### The phonon-limited electron mobility at 300 K across the stress of BeS (zinc blende) as a function of strain along [111] under uniaxial stress

Calculations with PBEsol in Quantum ESPRESSO 7.5 are used to answer one question: at which strain along [111] under uniaxial stress does BeS (zinc blende) reach a phonon-limited electron mobility at 300 K across the stress of 637.93 cm²/(V s), within 8.00 cm²/(V s)? For the mobility, the bands were fitted to HSE06 in VASP, and the electron–phonon couplings come from a GGA in Quantum ESPRESSO. Only a fixed set of settings can be run: -3, -1.5, 0, +1.5 and +3 %.

We start at 0 %. The result is 573.49 cm²/(V s). Too low. Since one run gives no direction, the next run is at -1.5 %, and it yields 602.60 cm²/(V s).

A straight line through the last two runs reaches the target at about -3.3 %. The nearest available setting is -3 %, which gives 636.15 cm²/(V s). We are now within the tolerance, and the search is complete.